To find a lattice parameter a of 4.5802 Å, within 0.0700 Å, among 12 crystals of space group R-3c, I ran r2SCAN+rVV10 calculations in the unnamed plane-wave code for one candidate after another. The candidates and their known mean atomic masses are as follows.

```
candidate  mean atomic mass (u)
In2O3                      55.5
Al2O3                      20.4
AlBO3                      17.2
MgCO3                      16.9
Al2S3                      30.0
LiOsO3                     49.0
Y2O3                       45.2
ScBO3                      20.8
Sc2O3                      27.6
In2S3                      65.2
La2O3                      65.2
GaBO3                      25.7
```

For crystals of space group R-3c, previous results indicate that the mean atomic mass and the lattice parameter a tend to rise together: where the mean atomic mass is higher, the lattice parameter a is mostly larger as well. This informs the order of candidates. The calculation for Sc2O3, the first candidate, gives 5.3240 Å. Since the result is above the target, I chose a crystal with a lower mean atomic mass, namely MgCO3 (16.9 u), which gave 4.6258 Å. This crystal is accordingly the one that was being looked for, and no further candidates need to be examined.